Which biaxial strain in the (110) plane gives Ca2Ni2O5 (P4/mmm) a mean nearest-neighbour distance of 2.0151 Å, within 0.0009 Å? Calculations with r2SCAN in VASP will tell us. Our options for the calculation are 0, +1.2, +2.4 and +3.6 %. Any answer has to be one of these.

We start at 0 % and get 2.0028 Å. So far the result is too low. We know that stretching a crystal usually moves its atoms apart. That points us to +1.2 %, which comes out at 2.0086 Å. A linear estimate from the last two runs points to about +2.5 %. Taking the nearest available setting, +2.4 %, we get 2.0148 Å. Close enough to 2.0151 Å, and the search ends after three runs.